You want to know what share of Zr replaced by Pd brings the lattice parameter a of ZrCu (CsCl type) to 3.268 Å, give or take 0.010 Å. I find out with PET-OMat-S in UPET 0.3.1. The available runs cover 0, 25, 75 and 100 %, with nothing in between.

The first run, at 100 %, gives 3.009 Å. A value below the target came from the very first run, which used an extreme setting. Only the settings on the opposite side are left, and 25 % is tried next, giving 3.201 Å. Since the last step goes the right way without getting there, I try 0 %, further on, and get 3.265 Å. This lies within the tolerance, so I stop the search.